# Selection from crystals that contain sulfur by density

Sought is the crystal among 11 crystals that contain sulfur with a density of 5.1 g/cm³, within 0.2 g/cm³. The density is calculated one candidate at a time with r2SCAN in VASP 6.6.1.

Known values of the mean atomic mass for all candidates are as follows.

```
candidate            mean atomic mass (u)
HgS (wurtzite)                     116.33
MnCdS2 (P-3m1)                      57.87
Li5PS4Cl2 (Amm2)                    22.07
HfSnS4 (Pc)                         70.91
Pb4Te2SeS (C2/m)                   149.38
Cs2Y2Hg2SeS5 (Amm2)                 90.34
HfTiMo2S8 (C2/m)                    56.23
K4SeS (P4/mmm)                      44.57
Sn8Se5S3 (C2/m)                     90.04
ZrGeSn2Se4S4 (C2)                   70.45
Al4Te3S (Pm-3m)                     65.35
```

For crystals that contain sulfur, earlier calculations indicate that the density is mostly higher where the mean atomic mass is higher. Candidates are selected with this in mind.

The first candidate is HgS, with a density of 7.4 g/cm³.

This is too high, so a crystal with a lower mean atomic mass is taken next: HfSnS4, with 70.91 u. It gives 5.6 g/cm³.

A straight line through the last two points meets the target at a mean atomic mass of about 58.29 u. The nearest remaining crystal is MnCdS2 (57.87 u), which gives 5.0 g/cm³.

A value of 5.0 g/cm³ is obtained for MnCdS2, meeting the target of 5.1 g/cm³. Three runs were needed in total.